Goal: find among 8 elemental crystals a crystal whose elastic constant C11 is 53.0 GPa, within 7.0 GPa. Each candidate was calculated separately with MACE-MPA-0 in MACE 0.3.16. Values of volume per atom for all candidates were available from earlier calculations:

```
candidate	structure	volume per atom (Å³)
Pm	fcc	34.6
Cu	hcp	12.0
Fe	fcc	10.3
Nb	bcc	18.2
Si	P6_3/mmc	20.5
Rb	bcc	88.4
Sc	bcc	24.5
Sn	Pm-3m	29.2
```

Among elemental crystals, a larger volume per atom had mostly gone with a lower elastic constant C11 in earlier results, and we chose candidates accordingly.

We started with Cu, which gave 200.0 GPa.

The value was above the target. We moved to a larger volume per atom and took Pm (34.6 Å³), which gave 50.4 GPa.

This was the crystal we were looking for, so the search ended after two runs.